# Density of HfMoO5 (Pm) as a function of strain along [100] under uniaxial stress

The density of HfMoO5 (Pm) was to be brought to 5.955 g/cm³, within 0.008 g/cm³, by choice of the strain along [100] under uniaxial stress. The runs used PBE in VASP 6.6.1. Only the settings -3, -1.5, 0, +1.5 and +3 % were available for the runs.

The search began at 0 %, which gave 6.038 g/cm³. The value so far was too high. Since stretching a crystal usually lowers its density, the next run used +1.5 %, which gave 5.996 g/cm³.

A straight line through the last two runs reached the target at about +3.0 %. The nearest setting available, +3 %, gave 5.950 g/cm³. This was within the tolerance, and the search ended after three runs.